### Target band gap of Na8Ti3SnO12 (C2) and the pressure that yields it

The aim is to find the pressure that brings the band gap of Na8Ti3SnO12 (C2) to 2.967 eV, within 0.010 eV. We answer this with LDA in CP2K. The geometries stem from an earlier relaxation at the PBEsol level. The available settings are limited to 0, 2, 4 and 8 GPa.

The first run, at 0 GPa, gives 2.889 eV.

The result at the extreme setting lies below the target, which leaves settings on a single side. Of these, 4 GPa is the next to run, and it returns 2.998 eV.

A straight line through the last two runs reaches the target at about 2.9 GPa. The nearest available setting is 2 GPa, which gives 2.946 eV.

The search ends without a match. The neighbouring settings 2 GPa and 4 GPa bracket the target of 2.967 eV, yet both results lie outside the tolerance. 2 GPa comes closest, at 2.946 eV, and a straight line between the two results crosses the target near 2.8 GPa.